### Which pressure gives AlFeBi2O6 (P4/mmm) the volume per atom we want?

For AlFeBi2O6 (P4/mmm), which pressure gives a volume per atom of 11.00 Å³, within 0.03 Å³? I find out by running PBE calculations in VASP 6.6.1. Keep in mind that the calculations cover just 0, 3, 6 and 12 GPa. Values in between were not computed.

I start at 0 GPa and get 11.17 Å³. The current result is too high. I use the fact that pressure lowers the volume per atom to choose the side, and run 6 GPa. The result is 10.83 Å³.

I fit a straight line to the last two runs and read off about 3.0 GPa. The run at 3 GPa, the nearest available setting, gives 10.99 Å³. This meets the target of 11.00 Å³ within the tolerance, and the search stops.